This entry records a search for the biaxial strain in the (010) plane at which TiTaSi3Ge (C222) attains a mean nearest-neighbour distance of 2.432 Å to within 0.005 Å, using PBEsol in SIESTA 5.4.2. For this question the available runs cover -4.5, -3, -1.5 and 0 % only.

The search begins at −3 %, where the result is 2.469 Å. So far the result is too high. It is known that stretching a crystal usually moves its atoms apart, so −4.5 % is the natural next step, and it gives 2.434 Å. The value is close enough to the target of 2.432 Å, which ends the search after two runs.